# The ionisation energy of films with (110) faces that contain fluorine compared with a target value

Sought: a crystal among 13 films with (110) faces that contain fluorine whose ionisation energy is 7.86 eV, within 0.20 eV. The ionisation energy is obtained with r2SCAN in the unnamed plane-wave code, for one candidate at a time.

For each candidate, the mean nearest-neighbour distance had already been calculated. These values are collected in the table below.

| candidate | crystal structure | film | mean nearest-neighbour distance (Å) |
|---|---|---|---|
| Li2VO2F(110) | C2/m | 7.9 Å | 1.910 |
| LiF(110) | rock salt | 9.9 Å | 1.931 |
| Li2ClF(110) | P4/mmm | 16.5 Å | 2.098 |
| K2NaAlF6(110) | Fm-3m | 8.6 Å | 2.019 |
| HfNF(110) | half-Heusler | 16.3 Å | 2.161 |
| Cs2YAgF6(110) | Fm-3m | 10.0 Å | 2.358 |
| Cs2TlMoF6(110) | Fm-3m | 13.5 Å | 2.288 |
| Cs2SiF6(110) | Fm-3m | 12.5 Å | 2.003 |
| Cs3AlF6(110) | Fm-3m | 13.0 Å | 2.151 |
| La2SeNF(110) | C2/m | 15.1 Å | 2.459 |
| K2SiF6(110) | Fm-3m | 11.4 Å | 1.930 |
| SrF2(110) | fluorite | 8.2 Å | 2.433 |
| SrGeF6(110) | Fm-3m | 14.9 Å | 1.868 |

For films with (110) faces that contain fluorine, earlier results indicate that the ionisation energy mostly falls as the mean nearest-neighbour distance rises. Candidates were therefore chosen on this basis. The first candidate is K2SiF6(110), and its ionisation energy comes out as 8.75 eV. A crystal with a larger mean nearest-neighbour distance is required, as the last value is too high. K2NaAlF6(110), whose mean nearest-neighbour distance is 2.019 Å, yields 7.90 eV. The target of 7.86 eV is matched within the tolerance by this crystal, and the search was closed after two runs.